### Finding a crystal with the wanted density among crystals of space group P-3m1 that contain nitrogen

Using PET-OMAD-S in UPET, I went through 12 crystals of space group P-3m1 that contain nitrogen one at a time to find one with a density of 13.251 g/cm³, allowing 0.100 g/cm³. The table below gives the known mean atomic mass of each candidate.

\begin{tabular}{lr}
\hline
candidate & mean atomic mass (u) \\
\hline
SrZn2N2 & 49.28 \\
Ti3CN2 & 30.60 \\
CaZn2N2 & 39.77 \\
Sc2InN3 & 41.13 \\
Ga5InN6 & 45.62 \\
AlIn2N3 & 49.77 \\
HfTiVN3 & 53.22 \\
MgZn2N2 & 36.62 \\
ZrW2N3 & 83.49 \\
HfTi2N3 & 52.71 \\
LaAl2N3 & 39.15 \\
NbMoN2 & 54.22 \\
\hline
\end{tabular}

For crystals of space group P-3m1 that contain nitrogen, a higher mean atomic mass had mostly gone with a higher density in earlier results. I chose candidates with that in mind.

The search began with HfTiVN3, for which I got 9.110 g/cm³. The result fell short, so the next pick was ZrW2N3, which has a higher mean atomic mass (83.49 u). That gave 13.212 g/cm³. That matched the target of 13.251 g/cm³ within the tolerance, which made this crystal the answer.